### Finding a set band gap among crystals of four elements

Task: among 11 crystals of four elements, find one with a band gap of 4.3 eV, within 0.1 eV. Method: PBEsol. Program: SIESTA. One candidate per run. For each candidate, earlier calculations provide the formation energy. These values are listed below.

| candidate | formation energy (eV/atom) |
|---|---|
| Na4SrSeC (P-6m2) | 0.038 |
| V2CdHgO7 (C2) | −1.932 |
| LuYMgO4 (I4mm) | −3.199 |
| AlGaInP3 (Imm2) | −0.371 |
| W3MoSi7Ge (I4mm) | −0.438 |
| LiInSnO4 (Pmc2_1) | −1.655 |
| La2InAgSb4 (P-4m2) | −0.660 |
| Pb2Sb3AsO12 (P312) | −1.246 |
| HfNbV2N4 (P3m1) | −1.569 |
| ZrHfSi2O8 (I-4) | −3.323 |
| CsNaH2O2 (Pm) | −1.388 |

Guide for the search: in earlier results for crystals of four elements, the band gap is mostly smaller where the formation energy is higher.

Run 1 is for Na4SrSeC. It gives 0.0 eV. Too low. So the next candidate has a lower formation energy. This is ZrHfSi2O8, at −3.323 eV/atom. Result: 4.3 eV. This crystal meets the target. The search is complete.